Target: a mean nearest-neighbour distance of 2.375 Å ± 0.001 Å for Si5Ge3 (P-43m). Runs with PBEsol in VASP vary the pressure until the target is met. Runs are possible only at 0, 0.5, 1, 1.5 and 2 GPa.

Starting at 2 GPa, the calculation returns 2.357 Å.

Because pressure usually brings the atoms closer together, a value that is too low calls for a step toward 1.5 GPa. That run yields 2.362 Å.

A straight line through the last two results puts the target at roughly 0.20 GPa. At 0 GPa, the nearest setting available, the value is 2.375 Å.

That is within the tolerance. The search ends after three runs.